## Selecting from crystals of space group P4/nmm by density

The target is a density of 7.0 g/cm³, within 0.3 g/cm³. The candidates are 14 crystals of space group P4/nmm. Each run uses PET-OMAD-S in UPET 0.3.1 on one candidate. Each candidate appears below with its known mean atomic mass.

| candidate | mean atomic mass (u) |
|---|---|
| CaZnSbF | 62 |
| TiAg | 78 |
| HfAgSi2 | 86 |
| ZrS | 62 |
| LaCuSeO | 74 |
| NbPO5 | 29 |
| BaHCl | 58 |
| TaW | 182 |
| BaCuSF | 63 |
| InAgSe2 | 95 |
| NaMgSb | 56 |
| TaV | 116 |
| Al2GaN3 | 28 |
| BaClF | 64 |

Within crystals of space group P4/nmm, the density is mostly higher where the mean atomic mass is higher. This rule from earlier results directs the search.

1. The first candidate is Al2GaN3. Its density comes out as 5.3 g/cm³.
2. This is below the target. The next crystal is NaMgSb, whose mean atomic mass of 56 u is higher. It gives 3.5 g/cm³.
3. The value for NaMgSb moved away from the target. This shows that the mean atomic mass is only part of the picture. The search proceeds. Since the value is too low, the next candidate should have a higher mean atomic mass. We take HfAgSi2, with 86 u, which gives 8.8 g/cm³.
4. The value is above the target. The next candidate should have a lower mean atomic mass. BaClF has 64 u, and it gives 4.7 g/cm³.
5. The target is higher than this. A higher mean atomic mass is needed. TiAg, with 78 u, yields 7.8 g/cm³.
6. By a straight line through the last two points, the target lies near a mean atomic mass of 74 u. Of the candidates left, LaCuSeO is closest, with 74 u. It yields 7.0 g/cm³.

The result matches the target of 7.0 g/cm³ within the tolerance. The search ends with this crystal.